### The electron mean free path at 300 K of crystals that contain cadmium: a search for a target value

The question is this. Which of 9 crystals that contain cadmium has an electron mean free path at 300 K of 7.07 nm, within 0.60 nm? The electron mean free path at 300 K is calculated for one candidate at a time, with r2SCAN in the unnamed plane-wave code. Each candidate's Drude plasma energy is available from earlier calculations. These values appear in the table that follows.

```
candidate             Drude plasma energy (eV)
SrCdSi (P-6m2)                             2.8
LiCd (Fd-3m)                               7.5
CdPd (WC type)                             6.8
CaCd (CsCl type)                           6.5
InCd2N (R-3m)                              4.9
Mg2Cd (antifluorite)                       7.3
ScCd (CsCl type)                           4.4
SrCd (CsCl type)                           5.2
CdPt (P4/mmm)                              7.3
```

Earlier results for crystals that contain cadmium show a pattern. Those with a higher Drude plasma energy mostly have a longer electron mean free path at 300 K. This guides the choice of candidates. A first calculation, for SrCdSi, gives an electron mean free path at 300 K of 5.13 nm. The result lies below the target. We therefore turn to a crystal with a higher Drude plasma energy: ScCd, at 4.4 eV. Its value is 6.75 nm. The search is complete after two runs. This is the crystal sought.